# Finding the share of O replaced by N at which Sr2CuTeO6 (I4/m) reaches a target lattice parameter c

Which share of O replaced by N gives Sr2CuTeO6 (I4/m) a lattice parameter c of 8.5834 Å? We accept results within 0.0300 Å. The calculations use MACE with MACE-MPA-0. The choice is limited to 0, 3.33, 8.33 and 16.67 %. A run at a setting in between is not possible.

We begin with 0 % and obtain 8.6668 Å. The first run already sat at an end of the range and came out too high. So the search can only move in one direction. We try 8.33 % next. It gives 8.3977 Å.

By a straight line through the last two runs, the target lies near 2.6 %. The nearest setting is 3.33 %. It yields 8.5991 Å. This is close enough to 8.5834 Å. The search ends after three runs.